The goal is a minimum direct gap of 1.800 eV for GaN (wurtzite), within 0.030 eV. We vary the thickness of a film with (11-20) faces and calculate each setting with WC in SIESTA 5.4.2. We relax the crystal structures with PBEsol before these calculations. The workflow accepts only 4.8, 8, 11.1 and 14.3 Å as settings, so the answer has to come from this list.

Starting at 11.1 Å, we obtain 1.898 eV. Since the value is too high and one point gives no direction, we add a run at 14.3 Å, which yields 1.911 eV. That step takes us away from the target, so we go the other way, to 4.8 Å, and obtain 1.363 eV. The target lies between the results at 4.8 Å and 11.1 Å, so we try 8 Å, which lies between them. It gives 1.791 eV. That hits the target. The search ends at 8 Å with 1.791 eV, after four runs.